The search covers 8 crystals that contain germanium. The goal is a band gap of 1.650 eV within 0.100 eV, calculated for each candidate in turn with PBE in GPAW.

Previous calculations supply the mean nearest-neighbour distance of all candidates, listed below.

| candidate | structure | mean nearest-neighbour distance (Å) |
|---|---|---|
| SiGeCSO | Cc | 1.83 |
| Sr2TiGeO6 | Fm-3m | 2.09 |
| SiGe2 | I-4m2 | 2.44 |
| ZrTiGe2O6 | Fm-3m | 2.13 |
| Hf3Co3Si2Ge | P-62m | 2.52 |
| ZrW3Si7Ge | I4mm | 2.66 |
| SrNi2Ge2 | I4/mmm | 2.57 |
| HfSi2GeN4O2 | P1 | 1.75 |

Earlier results for crystals that contain germanium show that a larger mean nearest-neighbour distance mostly goes with a smaller band gap. We use this to choose the next candidate. You start with SiGeCSO, which gives 2.304 eV. Since the value exceeds the target, Sr2TiGeO6 comes next, with a larger mean nearest-neighbour distance of 2.09 Å. It gives 2.728 eV. Contrary to the rule, Sr2TiGeO6 moves away from the target. So the mean nearest-neighbour distance is only part of the picture, and the search goes on. Since the value exceeds the target, SiGe2 comes next, with a larger mean nearest-neighbour distance of 2.44 Å. It gives 0.498 eV. That is too low, so the next candidate has a smaller mean nearest-neighbour distance: ZrTiGe2O6, with 2.13 Å. It gives 1.638 eV. The value is close enough to 1.650 eV, so this crystal is the answer.